Wanted is the biaxial strain in the (001) plane at which the mean nearest-neighbour distance of HfTiSi2 (Pmc2_1) comes to 2.5277 Å, give or take 0.0020 Å. The answer comes from calculations with PET-OMAD-S in UPET. Runs are possible only at -1, 0, +1 and +2 %.

The first run is at 0 % and gives 2.5155 Å. So far the value is too low. It is known that stretching a crystal usually moves its atoms apart. This points to +2 % as the next setting. The result is 2.5430 Å. Joined by a straight line, the last two runs reach the target at about +0.9 %. So the next run is at +1 %, the nearest setting available. It gives 2.5289 Å. This meets the target of 2.5277 Å. The search took three runs.